Finding the biaxial strain in the (0001) plane that gives Hf2Se3S (P3m1) a desired minimum direct gap

We want to find the biaxial strain in the (0001) plane at which Hf2Se3S (P3m1) has a minimum direct gap of 2.35 eV, to within 0.01 eV, using B3LYP calculations in VASP. Before these calculations, all structures were relaxed with PBE+D3(BJ). Calculations are available only at the following settings: -1.5, -1, -0.5 and 0 %.

We begin at 0 % and obtain 2.38 eV. Starting at the limit of the range, the first run gave too high a value. The remaining settings all lie on one side of it. Of these, -0.5 % comes next. Its run gives 2.35 eV. This is within the tolerance, so the search ends here after two runs.